This search concerns 14 films that contain phosphorus, of which one with an electron affinity within 0.030 eV of 3.467 eV is to be found. Each candidate is evaluated separately in GPAW with HSE06@PBE. All structures were relaxed beforehand with LDA, and these geometries were kept for the present calculations. The band gap of each candidate is known from earlier calculations and is listed below.

| candidate | crystal structure | film | band gap (eV) |
|---|---|---|---|
| B6AsP2N3(10-10) | P31m | 13.0 Å | 0.679 |
| GaP(10-10) | wurtzite | 6.6 Å | 2.107 |
| Al2In2As3P(010) | Cm | 10.2 Å | 1.453 |
| AlIn2As2P(010) | Cm | 8.2 Å | 1.933 |
| Al3AsP2(100) | Imm2 | 7.8 Å | 2.052 |
| Ga3AsP2(11-20) | P3m1 | 7.7 Å | 1.708 |
| Al2GaP3(11-20) | P3m1 | 3.8 Å | 2.896 |
| ZnSnP2(110) | I-42d | 7.9 Å | 1.285 |
| B3PN2(100) | Imm2 | 6.9 Å | 2.580 |
| Al2AsP(11-20) | P3m1 | 5.9 Å | 1.800 |
| Al3As2P(100) | I-4m2 | 3.9 Å | 2.703 |
| GaAlP2(11-20) | P3m1 | 5.7 Å | 1.861 |
| AlP(10-10) | wurtzite | 6.6 Å | 2.589 |
| B2PN(11-20) | R3m | 8.6 Å | 1.088 |

Among films that contain phosphorus, a larger band gap has mostly been found together with a smaller electron affinity in earlier results, and the search is guided accordingly.

Starting with B6AsP2N3(10-10), a value of 3.624 eV was obtained.

As the last result is too high, B2PN(11-20), with a larger band gap (1.088 eV), was calculated next and gave 4.083 eV.

The result for B2PN(11-20) moved away from the target, contrary to the rule of thumb, so the band gap is evidently not the only factor. The search continues. Since the value was above the target, B3PN2(100) was tried next, with a larger band gap of 2.580 eV. The result was 3.881 eV.

To bring the value down, the search moved to a larger band gap: Al2GaP3(11-20), with 2.896 eV, gave 3.465 eV.

With this result inside the tolerance, the search among the crystals was concluded after four runs.